Calculations with r2SCAN in GPAW are used to locate the biaxial strain in the (0001) plane at which the minimum direct gap of ZnS (wurtzite) reaches 2.829 eV to within 0.004 eV. Runs are limited to -1, 0, +1 and +2 %, and no intermediate settings are available.

The initial calculation at 0 % yields 2.821 eV. Because this is below the target and one run cannot show the trend, a second run at -1 % is needed. It yields 2.830 eV. The deviation from the target is now within the tolerance. In all, two runs were made. From an interpolation between the runs, exactly 2.829 eV would lie near -0.89 %.